### Crystals that contain selenium: selection by band gap

Among 9 crystals that contain selenium, a crystal is sought whose band gap is 1.34 eV, within 0.07 eV. Each candidate is calculated in turn with PBEsol, using GPAW. The crystal structures had been relaxed beforehand with a different method, PBE.

For all candidates the mean atomic mass is known in advance, as listed here.

```
candidate   structure  mean atomic mass (u)
SnPbTeSe          R3m                 133.1
CaAl4PbSe8       P422                  70.5
CdHSeCl        P6_3mc                  57.0
Mn2TeSe         P-6m2                  79.1
K8SeO3          Pm-3m                  36.6
Rb2K2SeS4        Cmm2                  50.7
Zn2Hg2SeS3         Pm                  88.4
Mg4Te2SeS          Pm                  57.9
TeSe2        P4_32_12                  95.2
```

Earlier results for crystals that contain selenium show that those with a higher mean atomic mass mostly have a smaller band gap. This guides the choice of candidates.

The calculation for Mn2TeSe, the first candidate, gives a band gap of 0.00 eV. The value lies below the target. The next candidate has a lower mean atomic mass: K8SeO3, at 36.6 u, which gives 1.36 eV. This crystal fulfils the requirement. No further candidates are examined.